**Step by step: reaching a chosen band gap in WO3 (P4/ncc) by changing the biaxial strain in the (001) plane**

Our question is simple to state: what biaxial strain in the (001) plane brings the band gap of WO3 (P4/ncc) to 1.145 eV, to within 0.030 eV? Calculations with PBEsol in the unnamed plane-wave code will tell us. Runs are available at -2, -1, 0, +1 and +2 % and at no other settings.

A first calculation at 0 % yields 1.035 eV. This falls short of the target. To find out which way to move, we make a second run at -1 %, which gives 1.141 eV. This result is close enough to the target, so the search stops after two runs.